At which biaxial strain in the (010) plane does the in-plane stress of Ag2PdP2O7 (C2/c) reach -1.384 GPa, within 0.100 GPa? Calculations with PET-OMat-S in UPET answer this. Only -2, -1, +1 and +2 % are possible as settings for the runs.

The first setting is +1 %, and it gives 0.636 GPa. The current result is too high, and more stretching needs more tensile stress. The search therefore continues with -1 %, which gives -0.785 GPa. A straight line through the last two runs reaches the target at about -1.8 %. The nearest available setting is -2 %, which gives -1.388 GPa. This is within the tolerance, and the search ends after three runs.